Target: a minimum direct gap of 1.27 eV for Al4Ga3As6P (Cm), within 0.02 eV. The biaxial strain in the (100) plane is varied, and each run is calculated with PBE in VASP. The available settings are limited to -2, -1, 0, +1 and +2 %.

We start at 0 % and obtain 1.17 eV. This is too low, and one run does not show which way to go. A second run at +2 % gives 0.83 eV. A straight line through the two latest results meets the target near −0.6 %, so −1 % is run next. It gives 1.23 eV. The direction was right, the step too short. A run further on, at −2 %, gives 1.27 eV. The result is within tolerance, which ends the search after four runs.